This search covers 12 crystals of space group P2_1/m, and the aim is a volume per atom of 15.1 Å³ within 0.6 Å³. Candidates are calculated one by one with r2SCAN+D3(BJ) in the unnamed code.

The table below lists the mean atomic mass, already known, for each candidate.

| candidate | mean atomic mass (u) |
|---|---|
| SrAgBiSe3 | 107 |
| Y2Si2O7 | 31 |
| SnH9C3I | 21 |
| ZnSnO2 | 54 |
| ZrTiSe2S2 | 60 |
| La2Si2O7 | 41 |
| TiS3 | 36 |
| ZrSe3 | 82 |
| BiSbTe3 | 143 |
| GeH9C3Cl | 11 |
| SiH9C3Cl | 8 |
| SnH9C3Cl | 14 |

The choice draws on earlier results for crystals of space group P2_1/m: those with a higher mean atomic mass mostly show a larger volume per atom.

Starting with Y2Si2O7, the calculation gives 12.7 Å³.

Since the result is below the target, the next candidate has a higher mean atomic mass. The choice is La2Si2O7 (41 u), which gives 14.7 Å³.

This crystal is the one the search was looking for, found after two runs.